Which of 11 crystals of space group P6/mmm that contain boron has a density of 13.28 g/cm³, within 0.20 g/cm³? To answer this, we calculated the density of the candidates one at a time, with PBE in VASP.

The following table lists the candidates together with their mean atomic mass, known in advance.

<table>
<tr><th>candidate</th><th>mean atomic mass (u)</th></tr>
<tr><td>PdIr3B</td><td>139</td></tr>
<tr><td>Cr3B4</td><td>28</td></tr>
<tr><td>SrB2</td><td>36</td></tr>
<tr><td>Be2B3</td><td>10</td></tr>
<tr><td>GaB5</td><td>21</td></tr>
<tr><td>B3As</td><td>27</td></tr>
<tr><td>AlB2P3</td><td>24</td></tr>
<tr><td>AlB2As3</td><td>46</td></tr>
<tr><td>AlB2Sb3</td><td>69</td></tr>
<tr><td>Y2TiB3</td><td>43</td></tr>
<tr><td>PbB2</td><td>76</td></tr>
</table>

Within crystals of space group P6/mmm that contain boron, earlier results show the mean atomic mass and the density rising together for the most part, with a higher mean atomic mass mostly meaning a higher density, and this informed the order of the search.

A first calculation, for AlB2P3, yielded a density of 3.21 g/cm³. That was lower than wanted, so the search continued with PdIr3B, which has a higher mean atomic mass at 139 u. Its result was 13.33 g/cm³. This is the crystal that was sought, so the search ended here after two runs.